At which pressure does the lattice parameter a of Ni3PtSi3Ge (Pm) come to 5.202 Å, within 0.003 Å? Calculations with PBEsol, run in VASP 6.6.1, are used to answer this. Calculations are possible at 0, 2, 4 and 8 GPa and at no other setting.

At 0 GPa, the first result is 5.268 Å. So far the result is too high. It is known that pressure usually shortens the lattice parameters. The next setting was therefore 4 GPa, which gave 5.232 Å. A straight line through the two latest results meets the target at about 7.3 GPa. The setting 8 GPa is taken as nearest and gives 5.200 Å. The target is reached within the tolerance, and the search is stopped.